This search looks for the biaxial strain in the (110) plane at which the mean nearest-neighbour distance of AlN (rock salt) comes to 1.99 Å, within 0.01 Å, using r2SCAN in GPAW 26.7.0. For this question, the workflow performs runs at -4.5, -3, -1.5 and 0 % and at no intermediate setting.

The search begins at 0 %, with a result of 2.02 Å. Because stretching a crystal usually moves its atoms apart, a result that is too high points to −1.5 % as the next setting. That run gives 1.99 Å. With the result inside the tolerance around the target of 1.99 Å, the search finishes after two runs.